## Crystals that contain selenium: selection by band gap

The question addressed was which of 11 crystals that contain selenium would have a band gap of 0.65 eV with a tolerance of 0.10 eV. Calculations with r2SCAN+D3(BJ) in GPAW were performed on one candidate at a time. The crystal structures had been relaxed beforehand with r2SCAN. The candidates are listed below together with their mean atomic mass, which was known in advance.

| candidate | structure | mean atomic mass (u) |
|---|---|---|
| ZnPbSeS | P4/mmm | 95.90 |
| MgSe | zinc blende | 51.64 |
| In2SeS | P4/mmm | 85.17 |
| Cu2Se | antifluorite | 68.69 |
| BeSe | zinc blende | 43.99 |
| AlCuSe2 | R3m | 62.12 |
| In2SeS2 | Imm2 | 74.55 |
| MgBeSe2 | P-4m2 | 47.81 |
| Zn2CdSeS2 | P3m1 | 64.38 |
| Cu4TeSe5 | I4/m | 77.66 |
| In4Cu4Se5S3 | Imm2 | 75.28 |

Among crystals that contain selenium, a higher mean atomic mass had been found mostly to go with a smaller band gap in earlier results. The search made use of this trend. For In2SeS, the first candidate, the calculated band gap was 0.00 eV. To raise the result, a candidate with a lower mean atomic mass was selected, namely Cu4TeSe5 (77.66 u). It gave 0.00 eV. As the value fell short of the target, the next candidate was In2SeS2, whose mean atomic mass was lower at 74.55 u. The result was 0.64 eV. This result identified the crystal that had been sought, after three runs.